Setting the band gap of BaSrHf2O6 (Fm-3m) by adjusting the biaxial strain in the (001) plane

The target is a band gap of 3.53 eV for BaSrHf2O6 (Fm-3m), with a tolerance of 0.01 eV, and the setting to be varied is the biaxial strain in the (001) plane. The calculations are done with WC in SIESTA 5.4.2. All structures entering these calculations had previously been relaxed with r2SCAN. Runs can be carried out only at -3.6, -2.4, -1.2 and 0 %, so the answer has to be found among these settings.

As a starting point, a run at 0 % yields 3.55 eV. The search began at one of the two extreme settings, and the value obtained there was too high. This leaves only the settings on a single side as options, and -2.4 % was run next. It gave 3.50 eV.

The last two runs define a straight line that crosses the target at about -1.0 %. Of the available settings, -1.2 % is closest, and it yields 3.52 eV. This is close enough to the target to end the search, which took three runs in total.